## Searching point defects in crystals that contain arsenic for a target change in volume per atom

The aim is to find, among 10 point defects in crystals that contain arsenic, a crystal whose change in volume per atom is -0.87 % within 0.20 %. Each candidate is calculated in turn with PBEsol in the unnamed code.

Earlier calculations give the distance to the site's neighbours of each candidate, as listed below.

<table>
<tr><th>candidate</th><th>crystal structure</th><th>defect</th><th>mean distance to neighbours (Å)</th></tr>
<tr><td>Al3GaSb2AsP</td><td>Pm</td><td>Ge-doped, cell of 32 atoms</td><td>2.4646</td></tr>
<tr><td>ZrPd7As2</td><td>I4/mmm</td><td>Au-doped, cell of 30 atoms</td><td>2.8441</td></tr>
<tr><td>BaCu4As2</td><td>R-3m</td><td>Sn-doped, cell of 28 atoms</td><td>2.6420</td></tr>
<tr><td>Zn2Sn2Sb3As</td><td>C2</td><td>Bi-doped, cell of 32 atoms</td><td>2.8095</td></tr>
<tr><td>Ga3In3SbAs5</td><td>P3m1</td><td>P-doped, cell of 48 atoms</td><td>2.4929</td></tr>
<tr><td>Ga2AsP</td><td>P-4m2</td><td>Te-doped, cell of 32 atoms</td><td>2.6640</td></tr>
<tr><td>Ga3InSbAs3</td><td>Cm</td><td>5.56% C</td><td>2.0955</td></tr>
<tr><td>KHgAs</td><td>P6_3/mmc</td><td>12.5% Sn</td><td>2.7074</td></tr>
<tr><td>Al8SbAs7</td><td>C2</td><td>14.3% Sn</td><td>2.6381</td></tr>
<tr><td>Ba3LaAs2</td><td>Immm</td><td>Pb-doped, cell of 30 atoms</td><td>3.5037</td></tr>
</table>

For point defects in crystals that contain arsenic, earlier results show that the change in volume per atom is mostly larger when the distance to the site's neighbours is larger, so the next candidate is chosen with that in mind. The search starts with Bi-doped Zn2Sn2Sb3As, which gives 0.61 %. That lies above the target. Choosing a smaller distance to the site's neighbours leads to Ge-doped Al3GaSb2AsP, at 2.4646 Å, which gives -1.44 %. A linear estimate puts the target near a distance to the site's neighbours of 2.5605 Å, so P-doped Ga3In3SbAs5, the nearest remaining at 2.4929 Å, comes next. The result is -0.45 %. Going by the results so far and the rule that guided the search, the wanted crystal should have a distance to the site's neighbours between 2.4646 Å and 2.4929 Å. None of the untried candidates lies in that range, so the search ends here. The closest result came from P-doped Ga3In3SbAs5, with -0.45 %.